Screening crystals of two elements by their elastic constant C12

Our task is to find a crystal. It should have an elastic constant C12 of 88.9 GPa, within 7.0 GPa. The candidates are 12 crystals of two elements, and we calculate them one by one with PET-OMAD-S+D3(BJ) in UPET.

The next table shows one known value per candidate. It is the volume per atom, taken from earlier calculations.

| candidate | volume per atom (Å³) |
|---|---|
| GeO2 (rutile) | 9.30 |
| CdSe (wurtzite) | 27.26 |
| Au2O (Pn-3m) | 16.65 |
| SnO2 (rutile) | 12.01 |
| AlAs (wurtzite) | 22.25 |
| AlSb (wurtzite) | 28.16 |
| CdSe (zinc blende) | 27.26 |
| ZnO (wurtzite) | 11.60 |
| GaAs (zinc blende) | 22.00 |
| AlP (wurtzite) | 19.97 |
| Na2O (Pn-3m) | 20.09 |
| MgCl2 (CdI2 type) | 20.94 |

For crystals of two elements, a larger volume per atom mostly goes with a lower elastic constant C12. Earlier results show this. It helps us pick the next candidate.

1. The search starts at MgCl2. There the elastic constant C12 is 24.9 GPa.
2. The result is below what we want. We turn to Au2O, which has a smaller volume per atom of 16.65 Å³. Its calculation gives 121.4 GPa.
3. A straight line through the last two results puts the target at a volume per atom of about 18.09 Å³. Of the remaining candidates, AlP comes nearest (19.97 Å³), and it gives 64.8 GPa.

This search ends without finding the wanted crystal. The results so far narrow the volume per atom down to a range. The search rule narrows it in the same way. That range runs from 16.65 Å³ to 19.97 Å³. No untried candidate has a volume per atom inside it. The closest we came was AlP, at 64.8 GPa.